### Finding the share of Ga replaced by In at which AlGa3As2P2 (Pm) reaches a target band gap

Goal: find the share of Ga replaced by In that gives AlGa3As2P2 (Pm) a band gap of 0.580 eV, to within 0.020 eV. Method: PBE in VASP. The available settings are 0, 33.3, 66.7 and 100 %. No other values can be run.

We start at 0 %. The result is 0.911 eV.

The first run used the setting at one end of the range, and its value came out too high. Only settings on one side remain, so 33.3 % is next. It gives 0.583 eV.

This is within the tolerance. The search ends after two runs.